# Finding the biaxial strain in the (0001) plane that gives NaS (P6_3/mmc) a target minimum direct gap

Using SIESTA 5.4.2 with PBE, we search for the biaxial strain in the (0001) plane at which NaS (P6_3/mmc) has a minimum direct gap of 1.326 eV, to within 0.006 eV. Runs can be done at 0, +1, +2 and +3 %, but not at any setting in between or beyond.

Our starting point is +1 %, which gives 1.258 eV. We are below the target, and with only one run we cannot say which way to go. Trying +2 % gives 1.296 eV.

From a straight line through the two latest results, the target should be reached at about +2.8 %. Running at +3 %, the nearest option, gives 1.330 eV. This result is close enough, so no further runs are needed.